One at a time, 12 crystals that contain hydrogen are calculated with PBEsol in VASP until one shows a band gap of 5.45 eV, within 0.20 eV.

Listed below is the formation energy of each candidate, taken from earlier calculations.

| candidate | formation energy (eV/atom) |
|---|---|
| KPrH2 (P-3m1) | -0.177 |
| NiHO2 (Cmcm) | -0.966 |
| SrCa3As2H2 (Fmmm) | -0.891 |
| LiHF2 (R-3m) | -2.379 |
| CsCuH2O2 (C2) | -0.995 |
| LiMgHBr2 (P2/m) | -1.109 |
| K6ZnCdH10 (I-42m) | -0.222 |
| GaH3NF3 (Aem2) | -1.629 |
| KInH2S2 (Pm) | -0.453 |
| V2CuHO6 (R3) | -1.751 |
| Na2InH4ClO4 (P4/nmm) | -1.395 |
| Zn2AgH3O (P4/mmm) | 0.024 |

Among crystals that contain hydrogen, a higher formation energy has mostly gone with a smaller band gap in earlier results, and this guides the search.

1. For KPrH2, the first candidate, the result is 0.00 eV.
2. That is too low, so a crystal with a lower formation energy comes next: GaH3NF3, whose formation energy is -1.629 eV/atom. It gives 5.39 eV.

Since this is within the tolerance of the target value, this crystal is the one that was looked for, found after two runs.